Finding the biaxial strain in the (11-20) plane that gives SrCe2PbO6 (R3) the wanted volume per atom

The question here is at which biaxial strain in the (11-20) plane the volume per atom of SrCe2PbO6 (R3) reaches 15.78 Å³, within 0.03 Å³. We answer it with PBEsol calculations in VASP. Only a fixed set of settings is available for runs, namely -3, -2, -1 and 0 %.

The first result, at 0 %, is 16.11 Å³.

Running -1 % next gives 15.94 Å³. The choice of side comes from the fact that stretching a crystal usually gives it more volume, and the value before it was too high.

A linear estimate from the last two runs gives about -1.9 %. The nearest setting we can use is -2 %, and it gives 15.76 Å³.

This falls inside the tolerance, so the search is finished.

Every run from the steps above, in order:

```
strain (%)  volume per atom (Å³)
0                          16.11
-1                         15.94
-2                         15.76
```